The question here is which of 8 crystals of space group P4/mmm that contain bismuth has a density of states near the Fermi level of 0.53 states/eV per atom, within 0.01 states/eV per atom. The density of states near the Fermi level is calculated with PBE in FLEUR, one candidate at a time. The mean atomic mass of each candidate is already known and is listed below.

```
candidate  mean atomic mass (u)
TiAlBi2O6                  58.9
GaAuBi2                   171.2
GaTlBi2                   173.0
AlRuBi2O6                  64.2
PbBi                      208.1
AlGaBi2                   128.7
Ba2NbBiO6                  67.3
InPt6Bi                   186.8
```

We rely on a trend seen in earlier results for crystals of space group P4/mmm that contain bismuth. Those with a higher mean atomic mass mostly have a higher density of states near the Fermi level.

For the first candidate, InPt6Bi, the density of states near the Fermi level comes out as 0.44 states/eV per atom. The value lies below the target. The next candidate, PbBi, has a higher mean atomic mass of 208.1 u and yields 0.53 states/eV per atom. This crystal is the one the search was for. It took two runs to find it.